Finding the share of Mg replaced by Cd at which Mg5ZnO6 (C2/m) reaches a target mean nearest-neighbour distance

I search for the share of Mg replaced by Cd that brings the mean nearest-neighbour distance of Mg5ZnO6 (C2/m) to 2.294 Å ± 0.008 Å, calculating with PBE in GPAW. Runs are available at 0, 40, 60, 80 and 100 % and at no other settings.

Starting at 80 %, I get 2.232 Å.

The value is below the target. To find the direction, I run a second point at 40 %, which gives 2.140 Å.

Since the last step went the wrong way, the next run is at 100 %. The result is 2.291 Å.

That is within the tolerance, so the search ends here.